Selecting among crystals of space group P6_3mc by density

Using PBEsol in the unnamed plane-wave code, we calculate the density of 12 crystals of space group P6_3mc one by one until a value of 3.072 g/cm³, within 0.300 g/cm³, is found.

The candidates and their known mean atomic mass are as follows.

```
candidate  mean atomic mass (u)
LaAuSi                   121.32
CaGaAsO                   50.18
Na6MnO4                   23.35
VSiC2                     25.76
ZrAlWC                    78.51
LaAuSn                   151.53
LaAuGe                   136.17
CuGeSN                    45.56
GeSnO4                    42.56
NbC                       52.46
LaAuPb                   181.03
YGaCO                     46.66
```

The choice of candidates follows a trend from earlier results for crystals of space group P6_3mc: a higher mean atomic mass mostly comes with a higher density.

The calculation begins with LaAuSn and yields 9.966 g/cm³.

The value is too high. We therefore turn to VSiC2, whose mean atomic mass is lower at 25.76 u, and obtain 3.941 g/cm³.

Being above the target, the result calls for a lower mean atomic mass. The next candidate, Na6MnO4 at 23.35 u, gives 2.872 g/cm³.

The search is thus complete after three runs, with this crystal as the result.